**A search among crystals that contain iron for a specified volume per atom**

Among 11 crystals that contain iron, a crystal with a volume per atom of 18.93 Å³, within 0.30 Å³, is sought. The candidates are calculated individually with r2SCAN in VASP 6.6.1. For all candidates, the mean atomic mass is available in advance, as follows.

| candidate | mean atomic mass (u) |
|---|---|
| MnFe2NiPt2 (P4/mmm) | 102.6 |
| LaTiFePbO6 (F-43m) | 54.6 |
| Sr2FeWO6 (Fm-3m) | 51.1 |
| TiFeCu2Se4 (I-42m) | 68.3 |
| HfFe2 (cubic Laves) | 96.7 |
| Fe12CoNiPt2 (I4/mmm) | 73.6 |
| Fe2Ge3 (P-4c2) | 65.9 |
| MnFe3Co2 (P-3m1) | 56.7 |
| GeFe2O4 (spinel) | 35.5 |
| FeGePb (Ima2) | 111.9 |
| Nb4FeSi (P4/mcc) | 75.9 |

The selection is guided by a trend seen in earlier results for crystals that contain iron: those with a higher mean atomic mass tend to have a larger volume per atom. Calculation begins with LaTiFePbO6, which gives 12.16 Å³. The value lies below the target. Moving to a higher mean atomic mass, the next choice is MnFe2NiPt2 (mean atomic mass: 102.6 u), with the result 13.44 Å³. Since the value falls short of the target, the next candidate has a higher mean atomic mass. This is FeGePb (111.9 u), which yields 18.91 Å³. Since the value is sufficiently close to the target of 18.93 Å³, this is the crystal that was being looked for. The search required three runs.